I ask at which biaxial strain in the (100) plane the in-plane stress of Si2GeO6 (C222) reaches −3.2 GPa, within 0.3 GPa, and answer it with PBEsol calculations in VASP 6.6.1. For this question I am restricted to runs at -2, -1, +1 and +2 %.

At +1 % the result is 1.7 GPa. So far the result is too high. It is known that more stretching needs more tensile stress. This points me to −2 %, and that run gives −3.3 GPa. This is within the tolerance, so I stop here. Interpolation between the runs puts exactly −3.2 GPa at about −1.94 %.